Tuning the ionisation energy of WTe2 (single layer) by adjusting the strain along a shortest lattice vector under uniaxial stress

Calculations with SCAN, run in GPAW, are used to find the strain along a shortest lattice vector under uniaxial stress that brings the ionisation energy of WTe2 (single layer) to 4.77 eV, allowing 0.01 eV either way. The choice is limited, as the calculations can be carried out only at -3, -1.5, 0, +1.5 and +3 %.

The first run, at 0 %, gives 4.83 eV. The result lies above the target. To learn which way to move, we need a second point, so the next run is at +3 %. It comes out at 4.87 eV. A straight line through the last two runs reaches the target at about -4.5 %. The nearest available setting is -3 %, which gives 4.77 eV. This falls within the tolerance of the target, and the search ends after three runs.